**The share of Ta replaced by Nb that gives TaNO (C2/m) a chosen volume per atom**

The search varies the share of Ta replaced by Nb until the volume per atom of TaNO (C2/m) matches 13.140 Å³ within 0.006 Å³, using LDA in SIESTA. Runs are possible at 0, 25, 75 and 100 % only.

At 100 %, the first calculation gives 13.234 Å³. The first result, from a setting at the end of the range, lies above the target. The remaining settings all lie on one side, and the search picks 75 % from them. This run returns 13.196 Å³. A straight line through the two latest results meets the target near 38 %. The closest available setting is 25 %, which gives 13.138 Å³. This meets the target of 13.140 Å³ within the tolerance, so no further run follows.